# Search for a target electron affinity among single layers that contain tellurium

The search looks among 11 single layers that contain tellurium for one with an electron affinity of 3.458 eV, within 0.050 eV. Candidates are calculated one by one with HSE06 in VASP. Geometries were taken from a prior relaxation with PBE+D3(BJ). Earlier calculations provide the band gap of all candidates. They are listed here.

| candidate | band gap (eV) |
|---|---|
| Sb2Te3 | 1.02 |
| InBiTeSe2 | 0.96 |
| WMoTe4 | 1.65 |
| Bi4Te3Se3 | 1.44 |
| Ga5InTe6 | 2.03 |
| BiSb3Te6 | 1.11 |
| InCuTe2 | 1.77 |
| As2Te3 | 1.01 |
| Sb2Te2O | 1.39 |
| ZrGeTe4 | 1.25 |
| ZnPTe3 | 1.21 |

The choice among single layers that contain tellurium is guided by earlier results. Within single layers that contain tellurium, a larger band gap mostly comes with a smaller electron affinity.

A first calculation for Bi4Te3Se3 yields 4.534 eV.

The target lies below this value, so Ga5InTe6, at a larger band gap of 2.03 eV, is calculated next: 3.322 eV.

Too low, so the search moves to a smaller band gap. InCuTe2, with 1.77 eV, gives 3.395 eV.

A straight line through the last two results puts the target at a band gap of about 1.55 eV. WMoTe4 comes nearest among those left, at 1.65 eV, and gives 3.435 eV.

This is the crystal that was looked for, and the search ends.